This section searches 10 crystals of space group I-42m that contain oxygen for a band gap of 2.2 eV, with a tolerance of 0.1 eV. Each candidate is calculated in turn with PBEsol using the unnamed plane-wave code.

The following table reports the formation energy of each candidate from earlier calculations.

| candidate | formation energy (eV/atom) |
|---|---|
| SrNbAl2O6 | −2.73 |
| LaLuTi2O6 | −3.21 |
| SrRu2PbO6 | −1.44 |
| BaCaZr2O6 | −3.34 |
| LaLuAl2O6 | −3.34 |
| Na3NbO8 | −1.38 |
| LaYGa2O6 | −2.73 |
| BaSrZr2O6 | −3.37 |
| KTl2AsO4 | −1.22 |
| LuScAl2O6 | −3.23 |

Within crystals of space group I-42m that contain oxygen, earlier results link a higher formation energy to a smaller value of band gap in most cases. The candidates are chosen accordingly.

1. The search starts with LuScAl2O6, whose band gap comes out as 3.0 eV.
2. The result lies above the target. The search therefore moves to SrNbAl2O6, whose formation energy is higher at −2.73 eV/atom, and obtains 0.0 eV.
3. A linear estimate from the last two results puts the target near a formation energy of −3.10 eV/atom. The nearest remaining candidate is LaLuTi2O6 (−3.21 eV/atom), which yields 0.0 eV.

The search ends without a match. According to the results obtained and the rule guiding the search, the wanted crystal should have a formation energy between −3.23 eV/atom and −3.21 eV/atom, yet no candidate still untried falls in this range. The nearest value, 3.0 eV, belongs to LuScAl2O6.